Screening crystals that contain zinc for a given maximum zone-centre phonon frequency without LO shift

The aim is to find, among 13 crystals that contain zinc, one with a maximum zone-centre phonon frequency without LO shift of 294.5 cm⁻¹ (tolerance 7.0 cm⁻¹). Each candidate is calculated in turn with PET-OMat-S+D3(BJ) in UPET. Below are the bulk moduli of the candidates, as found in earlier calculations.

```
candidate          bulk modulus (GPa)
Zn2HgS3 (R3m)                    68.1
Zn3HgS4 (P3m1)                   69.7
Cs2SrZnBr6 (I4/m)                23.5
Zn3Cd3Te5S (P3m1)                45.8
Zn3CdSe2S2 (P3m1)                63.2
CsZnP (P-6m2)                    36.4
ZnPbTe2 (P6_3mc)                 24.3
ZnHg4Se3S2 (Imm2)                52.3
ZnGa4CdSe8 (C2)                  40.1
Zn3Cd3Te4S2 (Pm)                 47.9
ZnInCuSe3 (Cm)                   60.4
Zn8Te7Se (Pmm2)                  50.1
ZnPbI4 (P3m1)                    15.8
```

Earlier results show that, for crystals that contain zinc, the maximum zone-centre phonon frequency without LO shift is mostly higher when the bulk modulus is higher. This guides which candidate comes next. We start with ZnPbI4, which gives 155.2 cm⁻¹. Too low. Next is ZnHg4Se3S2, with the higher bulk modulus of 52.3 GPa, giving 293.5 cm⁻¹. That is within tolerance. This crystal is the one looked for, and the search ends.